The target is a minimum direct gap of 4.827 eV for Mg2ZnO3 (P-3m1), with a tolerance of 0.020 eV. The setting varied is the strain along [0001] under uniaxial stress. Each run uses G0W0@PBE in ABINIT. The structures used here come from an earlier relaxation with PBE. Calculations are available only at -3.6, -2.4, -1.2 and 0 %.

A first calculation at -2.4 % yields 4.989 eV.

The result is too high. A single run cannot show the direction. The next run is at -3.6 %, and it gives 5.073 eV.

A straight line through the last two runs reaches the target at about -0.1 %. The nearest available setting is 0 %. It gives 4.788 eV.

The runs at -2.4 % and 0 % lie on either side of the target. A run at -1.2 % follows. Its result is 4.893 eV.

The target is 4.827 eV. It lies between the results of -1.2 % and 0 %, which are next to each other. Neither is close enough. The best available setting is 0 %, giving 4.788 eV. Interpolating between the two gives about -0.4 %.